Which strain along [100] under uniaxial stress brings the density of states near the Fermi level of CoAg3 (Pmm2) to 0.96 states/eV per atom, within 0.01 states/eV per atom? Calculations with PBEsol, done in GPAW 26.7.0, settle this. The available settings are -3, -1.5, 0, +1.5 and +3 %. No other setting can be run.

The first run, at 0 %, gives 0.98 states/eV per atom. This is too high. The direction is not yet known, so a second run is made at -1.5 %. It gives 0.96 states/eV per atom. This is close enough. The search stops.